Which of 16 crystals that contain vanadium reaches a formation energy of −0.547 eV/atom? A deviation of up to 0.030 eV/atom is accepted. The candidates are calculated one after the other, using PBE+D3(BJ) in VASP.

The volume per atom of each candidate is known from earlier calculations. The values are listed below.

| candidate | structure | volume per atom (Å³) |
|---|---|---|
| ZrV2Se5S | P3m1 | 20.19 |
| Hf3V2Te2Se8 | P3m1 | 22.83 |
| VSbTe4 | P-6m2 | 26.66 |
| Hf2VSnSe8 | P-3m1 | 23.28 |
| VInTe4 | P2/m | 27.11 |
| VMo3S8 | P-6m2 | 17.06 |
| VSn2Se4S2 | Cm | 22.46 |
| HfVW2S8 | Pmm2 | 18.04 |
| VMnS4 | P-6m2 | 15.88 |
| TaV2AsS6 | Cm | 18.62 |
| VW2MoS8 | Pmm2 | 17.08 |
| VMo3Se2S6 | Pm | 17.60 |
| V2Pt3Se9S | P3m1 | 19.82 |
| VGeSe4 | P-3m1 | 20.61 |
| VInP2I2 | Pm | 24.85 |
| ZrHf2VSe8 | P-3m1 | 22.88 |

Earlier results for crystals that contain vanadium show a trend. Those with a larger volume per atom mostly have a higher formation energy. This guides the choice of candidates. The search starts with TaV2AsS6. The calculated formation energy is −0.798 eV/atom. Too low. The next pick is VGeSe4, whose volume per atom is larger, at 20.61 Å³. It gives −0.388 eV/atom. Linear estimate: volume per atom of about 19.84 Å³. Nearest remaining candidate: V2Pt3Se9S, at 19.82 Å³. Result: −0.466 eV/atom. Outcome: no crystal found. Range expected for the volume per atom: 18.62 Å³ to 19.82 Å³. This range follows from the results so far and the search rule. No untried candidate lies within it. Closest result: −0.466 eV/atom, obtained for V2Pt3Se9S. Runs made in total: three runs.